Here's the question. At what biaxial strain in its plane does the mean nearest-neighbour distance of GaIn5Te2Se4 (single layer) reach 2.6639 Å, within 0.0030 Å? We answer it with PET-OMat-S calculations in UPET. Runs are possible at -3, -1.5, 0, +1.5 and +3 %. That's the full list.

Let's begin at 0 %. We get 2.6892 Å.
Right now we are too high. Here is the physics: stretching a crystal usually moves its atoms apart. That points to −3 %. The result is 2.6621 Å.
2.6621 Å at −3 %. That's close enough to 2.6639 Å, and we stop after two runs.
Between the runs, an interpolation puts exactly 2.6639 Å near −2.80 %.